## Finding the strain along [110] under uniaxial stress that gives Ba4Sb2O (I4/mmm) a chosen density

At which strain along [110] under uniaxial stress does Ba4Sb2O (I4/mmm) have a density of 5.143 g/cm³, within 0.008 g/cm³? Calculations with MACE-MPA-0 in MACE provide the answer. The calculations can only be run at the following settings: -3, -1.5, 0, +1.5 and +3 %.

Our first run is at −3 %. It gives 5.239 g/cm³.

As stretching a crystal usually lowers its density, and the present value is too high, the search moves towards −1.5 %. With this setting we obtain 5.201 g/cm³.

The last step went the right way but not far enough, so the next run is at +1.5 %, further on. It gives 5.121 g/cm³.

From a straight line through the two latest points, the target should lie near +0.7 %. The closest setting available, 0 %, yields 5.161 g/cm³.

At this point the target of 5.143 g/cm³ is bracketed by the neighbouring settings 0 % and +1.5 %, yet both results still miss the tolerance. The closest result belongs to 0 %, namely 5.161 g/cm³. If we join the two results by a straight line, it crosses the target at about +0.7 %.